## Maximum zone-centre phonon frequency without LO shift across crystals that contain niobium: search for a target value

I wanted to find which of 15 crystals that contain niobium has a maximum zone-centre phonon frequency without LO shift of 273 cm⁻¹, within 20 cm⁻¹, calculating the maximum zone-centre phonon frequency without LO shift for one candidate at a time with SevenNet-l3i5 in SevenNet. Earlier calculations provide the mean nearest-neighbour distance for all candidates. I list them here.

```
candidate    structure  mean nearest-neighbour distance (Å)
Hf3NbS8          I-42m                               2.4833
TiTaNbC3          Imm2                               2.2089
Ca3Nb2SnO9       P-3m1                               2.1139
ZrHf2NbO8         C2/m                               2.0887
Ba3Nb2PbO9       P-3m1                               2.2050
Nb2Ag2Se3O3         R3                               2.2613
ZrHf2NbO8         Amm2                               2.0593
Ti3Nb3Al2C4       P3m1                               2.2700
Nb2Se5            C2/m                               2.4693
Na2TaNbO6       P4/mmm                               2.1608
NbMoN             P3m1                               2.1343
ZrNbPb2O6         I4mm                               2.1453
Ca2NbRuO6       P4/mmm                               2.1178
Cs4NbGaBr12       R-3m                               2.8188
Ta2Nb3N5         P-6m2                               2.2398
```

To choose among the candidates, I rely on earlier results for crystals that contain niobium, which show that those with a larger mean nearest-neighbour distance mostly have a lower maximum zone-centre phonon frequency without LO shift.

Starting candidate: ZrHf2NbO8 (Amm2), result 661 cm⁻¹. Since the value exceeds the target, I took Nb2Se5, whose mean nearest-neighbour distance is larger at 2.4693 Å. The result was 263 cm⁻¹. This is the crystal the search was meant to find, and no further candidates need checking.